The question was at which biaxial strain in the (0001) plane the minimum direct gap of WS2 (P6_3/mmc) would come to 1.886 eV, with a tolerance of 0.020 eV. Calculations with GFN1-xTB in tblite were used to answer it. Runs were limited to -0.8, 0, +0.8 and +1.6 %, and the answer was sought among these settings only.

A first run was made at -0.8 %. It gave 2.292 eV.
The first result, obtained at the end of the available range, was too high. Only one direction was left to search, and +0.8 % was tried next. It gave 2.018 eV.
A linear estimate from the last two runs put the target at about +1.57 %, so we ran at +1.6 %, the closest setting available. It gave 1.892 eV.
The value fell within the tolerance around the target of 1.886 eV, which ended the search.

The table below lists all runs described above, in the order in which they were made.

| strain (%) | minimum direct gap (eV) |
|---|---|
| -0.8 | 2.292 |
| 0.8 | 2.018 |
| 1.6 | 1.892 |